Candidates are taken from 8 crystals of space group R-3m that contain sulfur and calculated one by one with Quantum ESPRESSO 7.5 at the PBEsol level, until one has an elastic constant C33 within 10.00 GPa of 76.03 GPa.

Values of the formation energy, known from earlier calculations, are:

| candidate | formation energy (eV/atom) |
|---|---|
| RbScS2 | -1.79 |
| KYS2 | -1.95 |
| KInS2 | -0.95 |
| MgPb3S4 | -0.75 |
| K4SeS | -1.08 |
| GaAuS2 | -0.41 |
| InAuS2 | -0.38 |
| AlAuS2 | -0.74 |

The choice of the next candidate follows a trend seen in earlier results for crystals of space group R-3m that contain sulfur: a higher formation energy mostly comes with a higher elastic constant C33.

The search starts with K4SeS, which gives 30.88 GPa. The value is too low. KInS2, whose formation energy is higher at -0.95 eV/atom, is calculated next and gives 79.58 GPa. This crystal fits the search, which ends after two runs.